### Searching crystals that contain tungsten for a target formation energy

The task is to find, among 9 crystals that contain tungsten, one with a formation energy of −0.5994 eV/atom within 0.0200 eV/atom. Candidates are calculated one after another using r2SCAN+D3(BJ) in VASP.

Earlier calculations give the mean nearest-neighbour distance of each candidate, as listed in the table below.

| candidate | structure | mean nearest-neighbour distance (Å) |
|---|---|---|
| WSnS4 | P-3m1 | 2.4945 |
| WMo3Se8 | Imm2 | 2.5262 |
| WMo3S8 | Pmm2 | 2.4001 |
| WMoSe2S2 | P-6m2 | 2.4672 |
| TiNbReWS8 | Pmm2 | 2.4113 |
| NbWSe4 | P-3m1 | 2.5622 |
| WMoSeS3 | Pm | 2.4221 |
| W3MoTe2Se6 | Pmm2 | 2.5610 |
| HfWTe2Se2 | P-6m2 | 2.7084 |

Among crystals that contain tungsten, a larger mean nearest-neighbour distance has mostly gone with a higher formation energy in earlier results. This helps us decide which candidate to try.

1. For TiNbReWS8, the first candidate, the calculated formation energy is −1.0111 eV/atom.
2. Too low. A larger mean nearest-neighbour distance should help, so W3MoTe2Se6 is next, with a mean nearest-neighbour distance of 2.5610 Å. It gives −0.5023 eV/atom.
3. The last two results, joined by a straight line, point to a mean nearest-neighbour distance near 2.5324 Å. We therefore try WMo3Se8 (Imm2) (2.5262 Å), the nearest remaining candidate, and obtain −0.7187 eV/atom.

After three runs, the search stops without a match. Judging by the results so far and the rule that guided the search, the crystal we want should have a mean nearest-neighbour distance between 2.5262 Å and 2.5610 Å, but none of the untried candidates falls in that range. The closest result was that of W3MoTe2Se6, at −0.5023 eV/atom.